The question here is at which biaxial strain in its plane the film height of ScBiSb2Te6 (single layer) reaches 7.23 Å, within 0.01 Å. We answer it with PBEsol calculations in the unnamed code. The calculations are restricted to the following settings: 0, +0.5, +1 and +1.5 %.

A first calculation at 0 % gives a value of 7.31 Å.

With the first run at the extreme setting and its value too high, there is no room to move outward. The search proceeds with +0.5 % and obtains 7.27 Å.

From a straight line through the latest two values, the target falls at roughly +1.00 %. Running the nearest setting, +1 %, gives 7.23 Å.

The result is close enough to the target of 7.23 Å, and the search stops after three runs.